The task is to find the pressure that brings the change in volume per atom of PtPb4 (P4/nbm) to −8.014 %, within 0.300 %. Each run is a PBEsol calculation in VASP. Only the settings 1.5, 3, 4.5 and 6 GPa are open to us.

The search starts at 4.5 GPa, which gives −6.304 %. Too high so far. We cannot yet tell which way to move. The second run, at 1.5 GPa, yields −2.441 %. Fitting a straight line to the last two runs gives about 5.8 GPa. So the next run is at 6 GPa. It gives −7.901 %. This meets the target within the tolerance. The search took three runs.

All runs so far are collected below in the order in which they were carried out.

```
pressure (GPa)  change in volume (%)
4.5                           −6.304
1.5                           −2.441
6                             −7.901
```